A target formation energy among crystals of space group Pmmm that contain ruthenium

The search looks among 16 crystals of space group Pmmm that contain ruthenium for one with a formation energy of 0.178 eV/atom, within 0.040 eV/atom. Each candidate is calculated in turn with PBEsol in VASP 6.6.1. The following table shows the mean nearest-neighbour distance for each candidate, taken from earlier calculations.

```
candidate	mean nearest-neighbour distance (Å)
Co2NiRuSi8	2.3150
Co2PtRuSi8	2.3254
CoRuWMo	2.6630
Co2PdRuSi8	2.3222
Ru2NClF2	2.0805
NiPdPtRu	2.6602
Co3Ni2Ru	2.4150
NbCoNiRu	2.6049
Al4NiPt2Ru	2.5575
Ru3Mo	2.6610
Ti2TaNbCu2Ru2	2.6564
SrCaZrRuO6	2.1371
HfRu2W	2.7152
PtRu3	2.6252
CoNiRu2	2.5470
Al3CuPtRu	2.4731
```

In crystals of space group Pmmm that contain ruthenium, the mean nearest-neighbour distance and the formation energy mostly rise together, as earlier results show. Those with a larger mean nearest-neighbour distance thus tend to have a higher formation energy. This guided the search.

The first calculation, for Ru2NClF2, gives -0.596 eV/atom. The result is below the target. So the next candidate has a larger mean nearest-neighbour distance: Co2NiRuSi8, at 2.3150 Å. It gives -0.505 eV/atom. This is too low. A crystal with a larger mean nearest-neighbour distance is next. This is CoNiRu2, with a mean nearest-neighbour distance of 2.5470 Å. It gives 0.157 eV/atom. This crystal is the one sought. The search needed three runs in total.